# Finding a target maximum zone-centre phonon frequency without LO shift among crystals with the antifluorite structure

Task: which of 13 crystals with the antifluorite structure has a maximum zone-centre phonon frequency without LO shift of 144.82 cm⁻¹, within 8.00 cm⁻¹? We calculate the maximum zone-centre phonon frequency without LO shift with LDA in SIESTA, one candidate at a time. The table below shows the volume per atom for each candidate. These values come from earlier calculations.

| candidate | volume per atom (Å³) |
|---|---|
| In2Pd | 20.93 |
| Pt2Si | 15.00 |
| Cd2Pt | 20.46 |
| Mg2Cu | 19.25 |
| Zn2Si | 15.83 |
| Al2Co | 14.31 |
| In2Pt | 21.21 |
| Co2P | 10.80 |
| Mg2Pd | 19.76 |
| Mg2Ni | 17.88 |
| Na2O | 13.31 |
| Ga2Pd | 16.75 |
| Al2Pt | 16.89 |

For crystals with the antifluorite structure, earlier results show that a larger volume per atom mostly goes with a lower maximum zone-centre phonon frequency without LO shift. We use this to pick the next candidate.

The search begins with Pt2Si, which gives 344.40 cm⁻¹. The value is above the target. So the next crystal should have a larger volume per atom. In2Pt has 21.21 Å³, and it gives 144.80 cm⁻¹. The search ends here, after two runs. This is the crystal we looked for.